## Candidates among crystals that contain carbon for a set bulk modulus

Among 9 crystals that contain carbon, we look for one with a bulk modulus of 295.64 GPa ± 10.00 GPa. Candidates are calculated one by one with PBEsol in VASP 6.6.1. From earlier calculations, the candidates have the following volumes per atom:

| candidate | volume per atom (Å³) |
|---|---|
| Y6AlGaC2 (Fm-3m) | 22.4 |
| Ta2WCN2 (P3m1) | 10.6 |
| Hf2GaC (R-3m) | 15.8 |
| Nb3WC4 (Pm-3m) | 10.8 |
| Hf2WCN2 (P3m1) | 11.2 |
| SnC7 (P-43m) | 8.0 |
| MgInHC (P4/mmm) | 12.6 |
| Si7C (P-43m) | 17.2 |
| Ta6CN2 (P-31m) | 13.3 |

In earlier results on crystals that contain carbon, the bulk modulus was mostly lower for those with a larger volume per atom. This trend guides the choice. The first candidate is Ta2WCN2, with a bulk modulus of 373.40 GPa. This is too high, so the next candidate has a larger volume per atom: MgInHC, at 12.6 Å³. It gives 99.76 GPa. The last two results, joined by a straight line, point to a volume per atom of roughly 11.2 Å³. Among those left, Hf2WCN2 is closest at 11.2 Å³, and its result is 295.61 GPa. This crystal is the one that was looked for, so the search ends after three runs.